Which of the crystals with the fluorite structure has the wanted maximum zone-centre phonon frequency without LO shift

Calculations with r2SCAN in VASP are used, one candidate at a time, to find which of 9 crystals with the fluorite structure reaches a maximum zone-centre phonon frequency without LO shift of 579 cm⁻¹, allowing 30 cm⁻¹. Earlier calculations have already provided the volume per atom of every candidate, summarised in the table that follows.

| candidate | volume per atom (Å³) |
|---|---|
| ZrO2 | 10.99 |
| NiGe2 | 15.28 |
| HfO2 | 10.62 |
| VH2 | 6.13 |
| CaCl2 | 25.12 |
| AcH2 | 17.23 |
| AmO2 | 12.93 |
| AuSb2 | 26.60 |
| LaH2 | 15.12 |

Among crystals with the fluorite structure, a larger volume per atom has generally gone together with a lower maximum zone-centre phonon frequency without LO shift in earlier results, which helps to decide which candidate to try.

The crystal AuSb2 comes first, and its maximum zone-centre phonon frequency without LO shift turns out to be 95 cm⁻¹. To bring the result up, a crystal with a smaller volume per atom is needed, and NiGe2, with a volume per atom of 15.28 Å³, gives 204 cm⁻¹. That is too low, so a crystal with a smaller volume per atom is chosen next: HfO2, whose volume per atom is 10.62 Å³. It gives 601 cm⁻¹. The answer is therefore HfO2, with 601 cm⁻¹, found in three runs.